This search varies the biaxial strain in the (0001) plane for Hf2TiSe3S3 (P3m1). The target volume per atom is 22.19 Å³, within 0.08 Å³. Each run is a calculation with PBE+D3(BJ) in GPAW. Calculations can be done at -2.4, -1.2, 0, +1.2 and +2.4 % and at no other setting.

The search starts at -1.2 %. The result is 21.39 Å³.

Result so far: too low. From physics, stretching a crystal usually gives it more volume. The search therefore continues with 0 %, which gives 21.79 Å³.

The last two runs define a straight line. It meets the target near +1.2 %. The closest setting is +1.2 %, which gives 22.21 Å³.

This lies within the tolerance. The search is complete after three runs.